## Setting the volume per atom of W3MoTe6S2 (Pm) through the biaxial strain in the (001) plane

For W3MoTe6S2 (Pm), I look for the biaxial strain in the (001) plane at which the volume per atom comes to 23.12 Å³, within 0.03 Å³, using PBE+D3(BJ) in VASP. The available runs cover -1, 0, +1 and +2 %, with nothing in between.

Starting at +1 %, I get a value of 23.18 Å³.

At this point the result is too high, and stretching a crystal usually gives it more volume. That points to -1 %, and the run there gives 22.86 Å³.

Since the runs at -1 % and +1 % bracket the target, I run 0 % in between and get 23.02 Å³.

Although 23.12 Å³ falls between the results for the neighbouring settings 0 % and +1 %, neither of them comes within the tolerance, so the search ends without a match. Of the two, +1 % comes closest with 23.18 Å³, and interpolating linearly between them puts the target near +0.6 %.